Using GPAW 26.7.0 with PW91, the electron affinity is calculated for one candidate at a time, to find which of 14 films that contain arsenic has a value of 3.71 eV, within 0.04 eV. The crystal structures used here had been relaxed beforehand with a different method, PBE. The table below lists the band gap of each candidate, taken from earlier calculations.

| candidate | crystal structure | film | band gap (eV) |
|---|---|---|---|
| Al5Ga5In5As9P6(010) | – | 10 Å, P at the surface | 0.8 |
| AlIn2AsP2(11-20) | P3m1 | 10.4 Å | 1.1 |
| Al2Ga4Sb4AsP(010) | – | 9 Å, P at the surface | 0.7 |
| Si15As2N18(0001) | – | 7 Å, As at the surface | 1.1 |
| Cd2Si2As3P(11-20) | – | 8 Å, P at the surface | 0.4 |
| GaIn2As2P(100) | Imm2 | 6.3 Å | 0.5 |
| AlAs(110) | zinc blende | 10.1 Å | 0.8 |
| Ga2AsP(110) | Pmc2_1 | 3.4 Å | 2.0 |
| Al5Ga5In5Sb6As9(010) | – | 10 Å, Sb at the surface | 0.3 |
| GaInAsP(010) | Pmc2_1 | 21.5 Å | 0.6 |
| AlGaAsN(11-20) | R3m | 3.5 Å | 2.2 |
| GaInSbAs(11-20) | P3m1 | 4.4 Å | 1.5 |
| Ga5AsP4(100) | Imm2 | 3.9 Å | 1.9 |
| In2BiAs(110) | – | 10 Å, As at the surface | 0.2 |

Among films that contain arsenic, the electron affinity has mostly been found to decrease as the band gap becomes larger in earlier results, so this helped decide which candidate to try next.

1. Starting with AlAs(110), the electron affinity comes out as 4.54 eV.
2. The value is too high. The next choice is therefore AlGaAsN(11-20), which has a larger band gap of 2.2 eV, and its result is 3.33 eV.
3. A linear estimate points to a band gap of about 1.8 eV. Among the remaining crystals, Ga5AsP4(100) is closest (1.9 eV). For it, 3.70 eV is found.

This result is close enough to the target of 3.71 eV, so the search ends with this crystal after three runs.